# Adjustment of pressure to set the lattice parameter a of GeSiC2 (R3m)

Question: at which pressure does the lattice parameter a of GeSiC2 (R3m) reach 3.1385 Å, within 0.0020 Å? The answer is obtained from PBE+D3(BJ) calculations in VASP. Calculations are available only at 0, 1, 2 and 4 GPa.

The first run, at 0 GPa, gives 3.1597 Å. The result is too high. The next setting, 1 GPa, was taken on the side indicated by the fact that pressure usually shortens the lattice parameters. It gave 3.1529 Å.

A straight line through the last two results puts the target near 3.1 GPa. At 4 GPa, the nearest setting available, the value is 3.1276 Å. A straight line through the last two runs reaches the target at about 2.7 GPa. The nearest available setting is 2 GPa, which gives 3.1389 Å. This meets the target within the tolerance. No further runs were made.